We look among 13 sheets that contain iodine for one with an ionisation energy of 6.496 eV, within 0.070 eV. Each candidate is calculated separately with LDA in GPAW. Previous calculations have already given the band gap of all candidates, summarised below.

| candidate | form | band gap (eV) |
|---|---|---|
| Mg3ICl5 | 2 layers | 4.7 |
| PbI2 | single layer | 2.4 |
| ZrI2 | single layer | 0.4 |
| ZnCd3I8 | single layer | 2.2 |
| LiGaI4 | single layer | 0.6 |
| ZrHfP2I2 | single layer | 0.8 |
| MgI2 | single layer | 3.5 |
| ZnI2 | single layer | 1.9 |
| Mg4I3Br5 | single layer | 3.8 |
| ZrHfI2N2 | single layer | 0.7 |
| LiAlI4 | single layer | 1.5 |
| ZrHfAs2I2 | single layer | 0.8 |
| CuI | single layer | 2.0 |

In earlier work on sheets that contain iodine, crystals with a larger band gap mostly had a higher ionisation energy. We rely on this trend, within sheets that contain iodine, to pick the next candidate.

Starting with ZnCd3I8, we find an ionisation energy of 6.266 eV.

The result is below target, so PbI2, with a larger band gap of 2.4 eV, is next. It gives 6.372 eV.

As the value falls short of the target, the next candidate is chosen with a larger band gap. This is MgI2 (3.5 eV), which yields 6.481 eV.

We have found the crystal we were looking for, after three runs.